Locating a target static permittivity among crystals of space group Fm-3m

Which of 8 crystals of space group Fm-3m has a static permittivity of 5.71, within 0.20, is determined with LDA in the unnamed code, the static permittivity being calculated for one candidate at a time.

The candidates are listed below together with their band gap, taken from earlier calculations.

| candidate | band gap (eV) |
|---|---|
| CaSnF6 | 5.8 |
| CaSiF6 | 7.4 |
| CaZrF6 | 7.1 |
| CaTiF6 | 5.0 |
| Rb2TeCl6 | 2.2 |
| Rb2TeBr6 | 1.6 |
| Ba2HfTiO6 | 2.5 |
| CaHfF6 | 7.4 |

The choice is guided by earlier results for crystals of space group Fm-3m, in which those with a larger band gap mostly have a lower static permittivity. Ba2HfTiO6 is calculated first and yields 69.90. Too high a value is obtained, so the search moves to a larger band gap. For CaSiF6, with 7.4 eV, the result is 4.31. This is too low, so a crystal with a smaller band gap is taken next: CaZrF6, with 7.1 eV. It gives 5.69. The target is met by this crystal, so no further candidates are examined.